## A crystal with a wanted effective electron mass among crystals that contain tin

Using GPAW and PBEsol, the effective electron mass of 14 crystals that contain tin is calculated candidate by candidate until one reaches 0.56 mₑ within 0.02 mₑ.

Here are the candidates together with their band gap, taken from earlier calculations.

| candidate | band gap (eV) |
|---|---|
| SiSn6O8 (F-43m) | 1.286 |
| CaMgZn2Sn2Se8 (C2) | 1.304 |
| MgCdSnO3 (Pmm2) | 0.512 |
| GaSnF5 (Immm) | 2.770 |
| Zr2HfSnO8 (I-42m) | 3.664 |
| SnSiO3 (R-3) | 1.733 |
| ZnCdSnO3 (Pmm2) | 0.368 |
| HfSi2SnO8 (Pmmm) | 1.938 |
| Ag2SnBr6 (Fm-3m) | 0.439 |
| Zn2SiSnP4 (I-4) | 1.092 |
| Cs3Sn2PbBr9 (P-3m1) | 0.543 |
| Sn2CN4 (Aea2) | 1.772 |
| K5SnAs3 (P2_1/c) | 0.594 |
| Ge3Sn3N8 (R3) | 0.699 |

Earlier results for crystals that contain tin show that those with a larger band gap mostly have a larger effective electron mass. This guides the choice of the next candidate.

For CaMgZn2Sn2Se8, the first candidate, the result is 0.19 mₑ.

Too low, then. Next is GaSnF5, whose band gap of 2.770 eV is larger, and it yields 0.57 mₑ.

That result matches the target of 0.56 mₑ, and the search stops after two runs.